### The density of states near the Fermi level of ZrV2 (cubic Laves) as a function of biaxial strain in the (001) plane

The question for ZrV2 (cubic Laves) is which biaxial strain in the (001) plane puts its density of states near the Fermi level at 2.10 states/eV per atom, allowing 0.01 states/eV per atom either way. We find out with r2SCAN calculations in GPAW 26.7.0. The settings available for the runs were -3.6, -2.4, -1.2 and 0 %, and no others.

Starting with -3.6 %, we get 1.83 states/eV per atom. Because the starting setting was already at the edge of the range, a result that is too low leaves the search with only one direction to move in. Trying -1.2 % next gives 2.07 states/eV per atom.

Still short of the target after a step in the right direction, we move on to 0 % and get 2.10 states/eV per atom. With this result inside the tolerance, we can stop the search.

To keep track of them, the runs are listed here in the same order in which they were done.

| strain (%) | DOS within 0.2 eV of the Fermi level (states/eV per atom) |
|---|---|
| -3.6 | 1.83 |
| -1.2 | 2.07 |
| 0 | 2.10 |